## Search for a prescribed band gap among crystals of two elements

The target is a band gap of 1.54 eV within 0.08 eV. Candidates are 10 crystals of two elements, calculated successively with rSCAN in GPAW. All crystal structures had been relaxed with r2SCAN prior to these calculations.

Already known for all candidates is the mean atomic mass, shown below.

```
candidate    structure  mean atomic mass (u)
LuAl2      cubic Laves                 76.31
Si3Bi            Im-3m                 73.31
Mg2C3             Pnnm                 16.93
SiSe2           P6_222                 62.01
InCu              R-3m                 89.18
TiO2          fluorite                 26.62
NbAl              Cmmm                 59.94
SnS2             Fd-3m                 60.94
CaBr2           rutile                 66.63
SiGe7               Cm                 67.06
```

For crystals of two elements, earlier results link a higher mean atomic mass mostly to a smaller band gap. This guides the selection.

The calculation begins with Mg2C3 and yields 1.99 eV.

To lower the result, the next candidate has a higher mean atomic mass: TiO2 at 26.62 u, yielding 1.50 eV.

This is the crystal sought, found after two runs.